Let us find the biaxial strain in the (0001) plane at which CdSiN2 (R3m) reaches a mean nearest-neighbour distance of 1.8364 Å, to within 0.0005 Å. We try settings one at a time, calculating each with UPET 0.3.1 at the PET-MAD-S 1.6 level. Keep in mind that results can be obtained for -1, -0.5, 0, +0.5 and +1 % only, so those are the settings we can check.

Run one is at 0 % and yields 1.8311 Å. So far the result is too low. Here it helps that stretching a crystal usually moves its atoms apart. Following that, we move to +0.5 %, which gives 1.8334 Å. Using a linear estimate through the last two points gives about +1.15 %. The nearest setting is +1 %, and there the value is 1.8361 Å. This is within the tolerance, so the search ends here.